This search looks for the pressure at which the lattice parameter c of LaCuO2 (R-3m) comes to 16.56 Å, within 0.02 Å. Each run uses r2SCAN in GPAW. Only the values 0, 4, 8 and 16 GPa can be sampled in the calculations.

The first run, at 0 GPa, gives 16.98 Å.

The last value was too high. It is known that pressure usually shortens the lattice parameters. This points to 4 GPa as the next setting. The run gave 16.85 Å.

From a straight line through the last two points, the target lies at about 12.9 GPa. The run at 16 GPa gives 16.57 Å.

At 16 GPa, the value is 16.57 Å. This meets the target of 16.56 Å. The search took three runs.